The density of GaInP2 (Cm) should come to 4.650 g/cm³, give or take 0.006 g/cm³. We vary the pressure and compute the density with PBEsol in VASP 6.6.1. The available settings are 0, 0.5, 1, 1.5 and 2 GPa. No other settings can be run.

First run: 0 GPa, giving 4.532 g/cm³.

Because pressure raises the density, a result that is too low calls for a move toward 0.5 GPa. That run gives 4.561 g/cm³.

From the last two runs, a straight line hits the target at roughly 2.03 GPa. At 2 GPa, the closest setting, the result is 4.647 g/cm³.

This lies within the tolerance of the target. The search took three runs.